Problem: find the strain along [001] under uniaxial stress for which the calculated isotopically pure lattice thermal conductivity at 300 K of SiC (zinc blende) lies within 2.00 W/(m K) of 555.91 W/(m K). Method: PBEsol, in GPAW. Only the following settings are available for runs: -3, -2, -1 and 0 %.

Starting at 0 %, we find 543.66 W/(m K). An initial calculation at the limit of the range gave a value below the target. Only settings in one direction are therefore left, and −2 % follows with 567.35 W/(m K). From a straight line through the last two points we estimate −1.0 %. The closest setting available is −1 %, giving 556.08 W/(m K). The value falls within the tolerance, so no further runs are needed. In all, the search took three runs.